At which biaxial strain in the (110) plane does the volume per atom of LaRhGe3 (I4mm) come to 19.76 Å³, within 0.07 Å³? We answer this with PBEsol calculations in GPAW 26.7.0. Calculations are available only at -3, -1.5, 0, +1.5 and +3 %.

We begin at 0 %, which gives 19.43 Å³. The value so far is too low. Since stretching a crystal usually gives it more volume, the next run used +1.5 %, which gave 19.78 Å³. The target of 19.76 Å³ is thus met within the tolerance, and the search stops here.